Using optB88-vdW in VASP, we vary the biaxial strain in the (010) plane for Zr3HfO8 (Pmm2) until its minimum direct gap comes to 4.188 eV, within 0.004 eV. The structures used here come from an earlier relaxation with PBE. We can run the calculations at 0, +1, +2 and +3 %, and at no other settings.

Our first run is at 0 %. It yields 4.249 eV. Starting from an extreme setting gave a value that is too high. That leaves settings on one side only, and the next run, with +1 %, gives 4.218 eV. A linear estimate from the last two runs puts the target near +2.0 %. We run at +2 %, the closest setting available, and get 4.188 eV. This meets the target of 4.188 eV within the tolerance, so no further runs are needed. In total the search took three runs.